### Finding a target Fermi velocity among crystals of space group P4/mmm that contain nitrogen

Which of these 11 crystals of space group P4/mmm that contain nitrogen has a Fermi velocity of 5.379 ×10⁵ m/s, to within 0.200 ×10⁵ m/s? We find out by calculating candidates one after another with AM05 in SIESTA 5.4.2.

The volume per atom for each candidate is already known from earlier calculations:

```
candidate  volume per atom (Å³)
CrInCN                   11.246
Zr2CN                    12.292
Hf2CN                    11.798
ZrMoN2                   10.853
ZrInCN                   12.939
VMoN2                     9.276
CrMoN2                    9.298
TiInCN                   11.592
Ti2CN                     9.602
HfMoN2                   10.662
Nb2CN                    10.765
```

Earlier work on crystals of space group P4/mmm that contain nitrogen gives a useful rule of thumb: larger volume per atom, mostly higher Fermi velocity. That is what steers the next pick.

For the first candidate, ZrMoN2, the Fermi velocity is 5.113 ×10⁵ m/s.

The result is below target, so a larger volume per atom is called for. TiInCN has 11.592 Å³ and comes out at 5.273 ×10⁵ m/s.

This is the crystal we were looking for, so the search stops after two runs.